### Setting the minimum direct gap of PbCl2 (single layer) through the biaxial strain in its plane

The question is at which biaxial strain in its plane the minimum direct gap of PbCl2 (single layer) reaches 4.768 eV, within 0.005 eV. It is answered by calculations with HSE06 in VASP 6.6.1. Before these calculations, the structures were relaxed with PBEsol. At settings other than 0, +1.5, +3 and +4.5 %, no runs could be done.

The calculation at 0 % serves as a starting point and gives 4.734 eV. The first run was made at one end of the available range of settings, and its value was too low. Only settings on one side therefore remain, and the next run, at +3 %, gives 4.805 eV. By a linear estimate based on the last two runs, the target lies at about +1.4 %. The next run is therefore at +1.5 %, with the result 4.768 eV. This result is close enough to the target of 4.768 eV, so the search stops here, after three runs in total.